This study addressed the pressure required for a lattice parameter a of 5.2720 Å in HfMoCN (P-6), within 0.0040 Å. The lattice parameter a was calculated with PW91 using SIESTA 5.4.2. Only the settings 0, 4, 8 and 12 GPa were available for the calculations.

The first run, at 4 GPa, gave 5.2992 Å. The result was too high, so the next setting was taken on the side indicated by the relation that pressure usually shortens the lattice parameters. 8 GPa was then calculated, giving 5.2719 Å. This met the target of 5.2720 Å within the tolerance, completing the search after two runs.